Screening crystals that contain niobium by bulk modulus

Target: a bulk modulus of 281.9 GPa, within 4.0 GPa. Candidates: 10 crystals that contain niobium. Method: PET-OMat-S in UPET, one candidate per run.

For each candidate, the formation energy from earlier calculations is as follows:

| candidate | structure | formation energy (eV/atom) |
|---|---|---|
| HfTaNbC3 | P-3m1 | -0.7531 |
| NbCo2Ag | Heusler | 0.1593 |
| ZrNbC | P2/m | -0.5545 |
| TaNbVCN2 | Pm | -0.7115 |
| Nb6AlPt | P-4m2 | -0.3109 |
| NbW2Mo | Pmmm | -0.0621 |
| TaNb4N5 | C2/m | -0.9407 |
| NbV3W2C3 | R3 | -0.3791 |
| Ta2Nb3 | R-3m | -0.0015 |
| Nb6CoRh | Pm-3 | -0.1583 |

Within crystals that contain niobium, earlier results indicate that the bulk modulus is mostly lower where the formation energy is higher. This guides which candidate comes next.

Candidate one is TaNbVCN2, at 264.1 GPa. Too low, so the search moves to a lower formation energy and takes HfTaNbC3 (-0.7531 eV/atom), which yields 274.9 GPa. This is too low, so the next candidate has a lower formation energy: TaNb4N5, at -0.9407 eV/atom. It gives 280.5 GPa. The search ends here. This crystal meets the target of 281.9 GPa.